Here the question was which of 12 crystals that contain molybdenum reaches a density of 9.996 g/cm³, to within 0.400 g/cm³. The candidates were done one after another with PBE in the unnamed plane-wave code.

The table below gives the mean atomic mass of each candidate, which was known in advance.

```
candidate          mean atomic mass (u)
MoSi7 (C222)                      36.57
W2MoGe6 (I4/mmm)                  99.93
HfMoTe5 (P4/mmm)                 130.35
Mo2Cl (P4/nmm)                    75.78
WMoGe4 (Cmmm)                     95.05
MoTe2 (R-3m)                     117.05
Mo3H (Cu3Au type)                 72.21
Ta3Mo (P-4m2)                    159.70
NiPdIrWMo (P3m1)                 127.42
MoSi7 (P4/mmm)                    36.57
TaMo4 (Pm-3m)                    112.95
Ga2Mo (P6/mmm)                    78.47
```

Among crystals that contain molybdenum, a higher mean atomic mass has mostly gone with a higher density in earlier results. I used that to guide the choice.

The first candidate is Mo3H, and its density comes out at 8.754 g/cm³. Since the value falls short, the next candidate is WMoGe4, whose mean atomic mass of 95.05 u is higher. The result is 10.244 g/cm³. That is close enough to 9.996 g/cm³, so the search stops with this crystal.